The question is at which strain along [001] under uniaxial stress the volume per atom of SnPbTeSe (P4/mmm) reaches 29.0 Å³, to within 0.1 Å³. Calculations with Quantum ESPRESSO at the PBEsol level are used to answer it. Calculations are, however, available only at -3, -1.5, 0, +1.5 and +3 %, so the answer must be drawn from these settings alone.

We begin at +3 %, which gives 30.6 Å³. Because stretching a crystal usually gives it more volume, a value that is too high indicates which side of the range to explore. The next run, at +1.5 %, yields 30.2 Å³. A straight line through the last two runs reaches the target at about -3.0 %. The nearest available setting is -3 %, which gives 29.0 Å³. This agrees with the target of 29.0 Å³ to within the tolerance, and the search ends after three runs.